We're looking among 11 indium-doped crystals for one with a change in volume per atom of 1.546 %, give or take 0.090 %. Each candidate is calculated with r2SCAN in VASP, one after the other. So before starting, here is the distance to the site's neighbours of each candidate, as found in earlier calculations.

```
candidate	crystal structure	defect	mean distance to neighbours (Å)
Li2CdPb	Heusler	In-doped, cell of 32 atoms	2.982
Ba3LiN	P6_3/mmc	In-doped, cell of 30 atoms	4.101
Nb6BiSb	Pm-3	In-doped, cell of 32 atoms	2.976
MgScGaO4	R3m	In-doped, cell of 28 atoms	2.083
MgZn2Cd3O6	P3m1	In-doped, cell of 36 atoms	2.105
Nb2MoCN2	P-6m2	In-doped, cell of 24 atoms	2.298
CdSiTeC	R3m	In-doped, cell of 28 atoms	2.231
Sc5AlN6	C2/m	In-doped, cell of 24 atoms	2.284
Si5GeSn2	P-42m	In-doped, cell of 32 atoms	2.583
MgCu4Sn	F-43m	In-doped, cell of 24 atoms	2.966
Hf2SnC	P6_3/mmc	In-doped, cell of 32 atoms	3.203
```

So for indium-doped crystals, the earlier results suggest a rule: when the distance to the site's neighbours is larger, the change in volume per atom is mostly smaller. We use that to pick candidates. First we calculate In-doped Ba3LiN. The result is -2.764 %. Since that's too low, we look for a smaller distance to the site's neighbours. For In-doped Si5GeSn2 the distance to the site's neighbours is 2.583 Å, and the result is 1.412 %. A linear estimate from the last two results points to a distance to the site's neighbours of roughly 2.534 Å. So we take In-doped Nb2MoCN2, whose distance to the site's neighbours is 2.298 Å, and get 2.132 %. So where does that leave us? Going by the results so far and the rule we used to steer the search, the crystal we want should have a distance to the site's neighbours somewhere between 2.298 Å and 2.583 Å. None of the candidates we haven't tried yet falls in that window. The closest we got was In-doped Si5GeSn2, at 1.412 %, so after three runs this is where the search ends without a match.